# Which strain along [0001] under uniaxial stress gives Au3Pt4 (R3m) the right density

So, for Au3Pt4 (R3m): which strain along [0001] under uniaxial stress brings its density to 20.75 g/cm³, to within 0.01 g/cm³? We'll work it out with LDA, using VASP. The runs are limited to 0, +1, +2 and +3 %, with nothing in between.

At 0 %, the result is 20.88 g/cm³.

So far the result is too high. The physics helps here: stretching a crystal usually lowers its density. Following that, we pick +1 %, which comes out at 20.82 g/cm³.

A linear estimate based on the last two runs says about +2.2 %. The nearest setting we have is +2 %, giving 20.75 g/cm³.

That's within the tolerance of the target, so we can stop here.